Finding the right biaxial strain in the (0001) plane for a chosen in-plane stress in InAlN2 (R3m)

The task is to find the biaxial strain in the (0001) plane at which InAlN2 (R3m) has an in-plane stress of -5.672 GPa, within 1.000 GPa, using PBEsol calculations in VASP 6.6.1. Not every setting is open to calculation. Runs can be carried out at -3, -1.5, +1.5 and +3 % only.

To begin with, a calculation at +3 % yields 9.093 GPa.

The result so far is too high, and physics points the way: more stretching needs more tensile stress. Moving accordingly to -1.5 % gives -5.269 GPa.

That meets the target within the tolerance, so no further runs are needed.